I looked for the share of Zn replaced by Hg at which ZnTe (P6_422) has a lattice parameter a of 4.455 Å, within 0.020 Å. The runs used PET-OMat-S in UPET. We can only run it at 0, 33.3, 66.7, 83.3 and 100 %.

I started at 66.7 %. That gave 4.544 Å.

That was above the target, and one run can't show the direction. A second run at 100 % gave 4.662 Å.

From the last two runs, a linear estimate gives roughly 42 %. So I ran 33.3 %, the nearest setting. That gave 4.463 Å.

This lies within the tolerance of the target. The search took three runs.